# Setting the lattice parameter a of LiBiO3 (R-3c) by adjusting the pressure

Aim: find the pressure at which LiBiO3 (R-3c) has a lattice parameter a of 5.3084 Å, within 0.0040 Å, using r2SCAN in the unnamed code. Settings are limited to 0, 2.5, 5 and 7.5 GPa.

The first run, at 0 GPa, gives 5.3706 Å. Pressure usually shortens the lattice parameters. With the current value too high, the next setting is 5 GPa, which yields 5.3110 Å. That is close enough to the target of 5.3084 Å, and the search stops after two runs.